Screening crystals that contain germanium for a target minimum direct gap

Which of 9 crystals that contain germanium reaches a minimum direct gap of 2.5 eV, within 0.1 eV? To answer this, I computed the minimum direct gap of one candidate at a time with RPBE in GPAW. The mean nearest-neighbour distance of every candidate is known from earlier calculations and is given in the following table.

```
candidate         structure  mean nearest-neighbour distance (Å)
TiGeO3     cubic perovskite                                 2.12
Si3Ge5                P-43m                                 2.46
HfSi2GeO8              Cmm2                                 1.85
SiGe               wurtzite                                 2.44
Si6GeSn                 R3m                                 2.44
SiGe            zinc blende                                 2.45
SiGe                   R-3m                                 2.44
SiGeO4                 Cmmm                                 1.84
GeSnO4                 Cmmm                                 1.97
```

Within crystals that contain germanium, earlier calculations show that the minimum direct gap mostly moves against the mean nearest-neighbour distance, such that a larger mean nearest-neighbour distance means a smaller minimum direct gap. The search followed this trend.

I started the search with TiGeO3, whose minimum direct gap came out as 2.2 eV.

That is too low. Moving to a smaller mean nearest-neighbour distance, I calculated GeSnO4, whose mean nearest-neighbour distance is 1.97 Å, and found 0.6 eV.

With GeSnO4, the value went the wrong way, despite the rule of thumb. I conclude that the mean nearest-neighbour distance is not all that counts, and I continued with the remaining candidates. With the result too low, I selected SiGeO4, which has a smaller mean nearest-neighbour distance of 1.84 Å. It yielded 2.4 eV.

The crystal thus meets the criterion, and the search was complete after three runs.